For Si3N4 (P6_3/m) we ask which pressure gives a lattice parameter a of 7.628 Å within 0.004 Å. The answer comes from a series of MACE-MPA-0 calculations carried out in MACE 0.3.16. Keep in mind that runs are possible only at 0, 2.5, 5 and 7.5 GPa.

We start at 0 GPa and obtain 7.657 Å.

The value so far is too high. Since pressure usually shortens the lattice parameters, the next run uses 5 GPa, which gives 7.605 Å.

From the last two runs, a straight line suggests 2.8 GPa. We take the nearest available setting, 2.5 GPa, and obtain 7.631 Å.

That is within the tolerance, and the search ends here.